Among 14 crystals of space group R3, I searched for a band gap of 2.31 eV within 0.10 eV, running LDA in SIESTA for one candidate at a time. Structures were not relaxed at this level but taken from an r2SCAN relaxation.

The mean atomic mass of each candidate is already known:

| candidate | mean atomic mass (u) |
|---|---|
| Zr3Sn3N8 | 53.0 |
| Hf2ZnCuO6 | 58.2 |
| SiGe4Sn3 | 84.3 |
| AlIn3S6 | 56.4 |
| TaNbAg2O6 | 58.6 |
| Co3IrSi3Ge | 65.7 |
| NaZr2BiO6 | 51.0 |
| ZnCdGe2O6 | 41.9 |
| Y2ScGaO6 | 38.8 |
| Zr3Ge3N8 | 43.1 |
| Si4GeSn3 | 67.6 |
| Ni3RuSi3Ge | 54.3 |
| Y2AlGaO6 | 37.1 |
| Zr3Si3N8 | 33.6 |

For crystals of space group R3, previous results show a trend: higher mean atomic mass, mostly smaller band gap. The choice of candidates follows it.

I started with ZnCdGe2O6. Result: 1.23 eV. Below target, so the next candidate has a lower mean atomic mass: Zr3Si3N8 at 33.6 u. It gives 2.31 eV. This crystal meets the target within the tolerance. Total: two runs.